Finding the biaxial strain in the (0001) plane at which Ta2GeSnC2 (P3m1) reaches a target mean nearest-neighbour distance

The task is to bring the mean nearest-neighbour distance of Ta2GeSnC2 (P3m1) to 2.163 Å, within 0.001 Å, by changing the biaxial strain in the (0001) plane. Each run is a MACE-MPA-0 calculation in MACE. The choice is limited to -1, -0.5, 0, +0.5 and +1 %. A run at a setting in between is not possible.

The first run, at +1 %, gives 2.172 Å. From physics we know that stretching a crystal usually moves its atoms apart. The current value is too high, so we move to +0.5 %. The result is 2.169 Å. By a straight line through the last two runs, the target lies near −0.50 %. The nearest setting is −0.5 %. It yields 2.163 Å. It is within the tolerance. So three runs were enough to reach the target.